**The mean nearest-neighbour distance of crystals that contain gallium and the search for a target value**

For 13 crystals that contain gallium, a mean nearest-neighbour distance of 2.5941 Å is sought, within 0.0200 Å. One candidate at a time is calculated, using PET-MAD-S 1.6 in UPET 0.3.1.

The candidates are listed below, with their known mean atomic mass.

| candidate | mean atomic mass (u) |
|---|---|
| Ga3AlAs4 (R3m) | 67 |
| Al3Ga4As4P3 (R3m) | 54 |
| Ta4GaTe4Se4 (F-43m) | 125 |
| GaIn6Sb2As5 (R3m) | 98 |
| GaIn3Sb3P (R3m) | 101 |
| ScGa3O6 (Cm) | 35 |
| Ga4PN3 (P-43m) | 44 |
| Ga6As3P2N (Cm) | 60 |
| GaRu (CsCl type) | 85 |
| Al3Ga4InAs8 (P3m1) | 67 |
| Ga2InP3 (Cmc2_1) | 58 |
| AlGaAsP (Pm) | 51 |
| Ga2InN3 (R3) | 49 |

Earlier results for crystals that contain gallium show that those with a higher mean atomic mass mostly have a larger mean nearest-neighbour distance. This is used to guide the choice.

1. First, Ga2InP3 is calculated. The result is 2.3866 Å.
2. This is too low. So a crystal with a higher mean atomic mass is taken next: Ga3AlAs4, with 67 u. It gives 2.4552 Å.
3. The target is placed at a mean atomic mass of about 85 u by a straight line. The nearest candidate left is GaRu, with 85 u. It gives 2.5965 Å.

The crystal sought has therefore been found.